This memo records a search among 14 films with (001) faces for an ionisation energy of 6.33 eV within 0.20 eV, calculating one candidate at a time with PBEsol in Quantum ESPRESSO 7.5. Candidate mean nearest-neighbour distances from earlier calculations are tabulated below.

\begin{tabular}{lrrr}
\hline
candidate & crystal structure & film & mean nearest-neighbour distance (Å) \\
\hline
NaScSi2O6(001) & C2/c & 10.3 Å & 1.703 \\
SrHfO3(001) & Pnma & 8.6 Å & 2.094 \\
Al4GeO8(001) & C2/m & 15.1 Å & 1.791 \\
NaCl(001) & rock salt & 11.2 Å & 2.782 \\
Ba2ZrO4(001) & I4/mmm & 6.7 Å & 2.308 \\
Cs2Se(001) & Pnma & 16.0 Å & 3.461 \\
YVO4(001) & I4\_1/a & 11.1 Å & 1.809 \\
TiO2(001) & I4\_1/amd & 14.3 Å & 1.928 \\
MnF2(001) & rutile & 5.0 Å & 1.954 \\
HfTiO4(001) & P2\_1 & 15.2 Å & 1.936 \\
NaIO4(001) & I4\_1/a & 11.7 Å & 1.908 \\
ZrGeO4(001) & I4\_1/a & 10.5 Å & 1.833 \\
YTaO4(001) & P2\_1 & 15.9 Å & 2.026 \\
PbS(001) & rock salt & 8.9 Å & 2.856 \\
\hline
\end{tabular}

Within films with (001) faces, earlier results link a larger mean nearest-neighbour distance to a lower ionisation energy in most cases. The selection relies on this.

1. Starting with ZrGeO4(001), the calculated ionisation energy is 7.56 eV.
2. Since the value exceeds the target, SrHfO3(001) is chosen next for its larger mean nearest-neighbour distance of 2.094 Å. Result: 5.83 eV.
3. By a linear estimate from the last two results, the target lies at a mean nearest-neighbour distance near 2.019 Å. YTaO4(001), at 2.026 Å, is the closest remaining candidate and gives 3.60 eV.
4. Against the rule of thumb, YTaO4(001) moved the result away from the target. The mean nearest-neighbour distance does not determine the outcome alone. The search goes on. Since the value falls short of the target, NaIO4(001) is chosen next for its smaller mean nearest-neighbour distance of 1.908 Å. Result: 8.20 eV.
5. A straight line through the last two results places the target at a mean nearest-neighbour distance of about 1.956 Å. Of the remaining candidates, MnF2(001) is nearest, at 1.954 Å, and gives 4.62 eV.
6. The result is below the target, so the next candidate has a smaller mean nearest-neighbour distance: TiO2(001), at 1.928 Å. It gives 6.24 eV.

This crystal meets the target of 6.33 eV within tolerance. The search ends after six runs.